Among 11 crystals that contain barium, the search is for a crystal with an elastic constant C44 of 101.73 GPa, within 3.00 GPa, and the candidates are taken one by one and calculated with PBEsol using VASP.

For each of the candidates, the volume per atom is known from previous calculations, as summarised in the table that follows.

| candidate | structure | volume per atom (Å³) |
|---|---|---|
| BaNaVF6 | P312 | 16.18 |
| BaSrPCl | P4/mmm | 30.57 |
| Ba2ZrTiO6 | P4/mmm | 13.66 |
| Ba2CuIO2 | R-3m | 26.83 |
| BaAlGe | I4_1md | 27.05 |
| BaLi4Se2I2 | P4/mmm | 29.04 |
| BaSi2 | CdI2 type | 24.44 |
| Ba2PdWO6 | Fm-3m | 13.75 |
| Ba3HfSn2O9 | P-3m1 | 14.19 |
| BaLiAs | P-6m2 | 26.45 |
| BaPdTe | I4_1md | 28.32 |

Earlier results for crystals that contain barium show that those with a larger volume per atom mostly have a lower elastic constant C44, and this trend guides the choice of candidates. For the first candidate, BaPdTe, the result is 21.14 GPa. The result lies below the target, so the next candidate should have a smaller volume per atom. This is Ba2ZrTiO6, whose volume per atom is 13.66 Å³, and it yields 101.08 GPa. This crystal thus meets the target of 101.73 GPa, which concludes the search.